Search among 14 crystals of space group P3m1 that contain phosphorus for one with a minimum direct gap of 1.884 eV, with a tolerance of 0.080 eV. The minimum direct gap of each candidate is calculated in turn, with HSE06 in VASP. The geometries used here come from an earlier relaxation with PBE. Below, each candidate with its mean atomic mass, which is known beforehand.

```
candidate,mean atomic mass (u)
Mg2PBr,39.87
B3P2N,18.06
AlGa2AsP2,50.55
B3SbP2,36.02
ScAlP2,33.47
AlGaSbP,62.36
Ga3SbP2,65.48
B2PN,16.65
Al6AsP5,32.64
SiSnP2,52.19
Ga4As3P,66.83
Mg2PCl,28.76
GaIn2P3,65.38
Ga3InAsP3,61.48
```

Earlier results for crystals of space group P3m1 that contain phosphorus show that those with a higher mean atomic mass mostly have a smaller minimum direct gap. This guides the choice among the candidates.

The search starts with AlGaSbP, whose minimum direct gap comes out at 0.802 eV.

Too low. Next is B3SbP2, which has a lower mean atomic mass (36.02 u), giving 2.263 eV.

A linear estimate from the last two results places the target near a mean atomic mass of 42.85 u. The closest remaining candidate is Mg2PBr (39.87 u), which gives 2.630 eV.

The result for Mg2PBr moved away from the target, against the rule of thumb, so mean atomic mass is not all that counts. The search goes on. With the value too high, Ga3InAsP3 comes next for its higher mean atomic mass of 61.48 u, and it gives 1.402 eV.

The linear estimate from the last two results is a mean atomic mass of about 53.00 u. Of the crystals left, SiSnP2, at 52.19 u, is nearest, and it gives 1.917 eV.

Found it. This crystal meets the tolerance after five runs.